Out of 9 crystals that contain fluorine, we want the one with a volume per atom of 36.2 Å³ within 1.0 Å³. The volume per atom comes from r2SCAN+D4 calculations in the unnamed code, done candidate by candidate. The candidates and their known mean atomic mass are listed in the table below.

| candidate | structure | mean atomic mass (u) |
|---|---|---|
| AsH4F | P6_3mc | 16 |
| RbCdF3 | cubic perovskite | 51 |
| RbAsF6 | R-3 | 34 |
| RbZnF3 | cubic perovskite | 42 |
| Cs3SF | Pm-3m | 90 |
| Cs6TeSF2 | Fm-3m | 100 |
| PH20C20S12O4F6 | P-1 | 14 |
| LiF | rock salt | 13 |
| ZnF2 | P4_2/mnm | 34 |

Earlier results tell us that for crystals that contain fluorine, the volume per atom is mostly larger when the mean atomic mass is higher. That guides the choice here. Our first calculation is for RbAsF6: 14.7 Å³. Since we fell short, we look for a higher mean atomic mass. Cs6TeSF2, at 100 u, gives 37.6 Å³. Fitting a straight line to the last two results gives an estimated mean atomic mass of 96 u. Cs3SF, at 90 u, is the best match left. It yields 35.6 Å³. That is within the tolerance, so this is the crystal we were looking for.